The aim is to find the biaxial strain in its plane that gives AlB3P2N2 (single layer) a minimum direct gap of 2.232 eV, to within 0.030 eV. Runs with PBEsol in VASP settle the question. Runs are available only at the following settings: -3, -1.5, 0, +1.5 and +3 %.

The search starts at −1.5 %, which gives 2.017 eV.

The value is below the target, and a single run cannot tell the direction. A second run at −3 % gives 1.738 eV.

The last two runs, joined by a straight line, give an estimate of about −0.3 %. The next run therefore goes to 0 %, the nearest available setting, giving 2.226 eV.

This is close enough to 2.232 eV, so no further runs are needed.

All runs from this section are collected below, in the order in which they were made.

| strain (%) | minimum direct gap (eV) |
|---|---|
| −1.5 | 2.017 |
| −3 | 1.738 |
| 0 | 2.226 |